For Sn4TeSe2S5 (Cm), the question is which biaxial strain in the (001) plane gives a density of 5.08 g/cm³, within 0.01 g/cm³. Calculations with LDA, run in SIESTA, are used to answer it. Keep in mind that runs exist only for 0, +0.75, +1.5 and +2.25 %, so the answer must be one of these settings.

The first run, at +1.5 %, gives 5.03 g/cm³. The value so far is too low. Since stretching a crystal usually lowers its density, the next setting to try is +0.75 %, which gives 5.08 g/cm³. At +0.75 % the result, 5.08 g/cm³, lies close enough to 5.08 g/cm³, and the search ends after two runs.